Screening crystals of space group R-3m that contain bismuth for a target mean nearest-neighbour distance

Which of 9 crystals of space group R-3m that contain bismuth has a mean nearest-neighbour distance of 3.0696 Å, give or take 0.0080 Å? To answer this, we calculate the mean nearest-neighbour distance of one candidate after another, using LDA in SIESTA. Below you find the mean atomic mass of each candidate, taken as known before the search starts.

| candidate | mean atomic mass (u) |
|---|---|
| V3BiSb | 97 |
| Pb4Bi2Te2S5 | 128 |
| Bi2Te2S | 141 |
| Bi3Se4 | 135 |
| Bi4Te3Se3 | 146 |
| PbBi6Se10 | 132 |
| Bi | 209 |
| TlBiSe2 | 143 |
| PbBi6S10 | 105 |

Earlier results for crystals of space group R-3m that contain bismuth show that those with a higher mean atomic mass mostly have a larger mean nearest-neighbour distance, and we use this to guide the choice of candidates.

The calculation for Bi4Te3Se3, our first candidate, yields 3.0015 Å. That falls short of the target, so we move to Bi, which has a higher mean atomic mass of 209 u. The calculation gives 3.0750 Å. This is the crystal we wanted, found after two runs.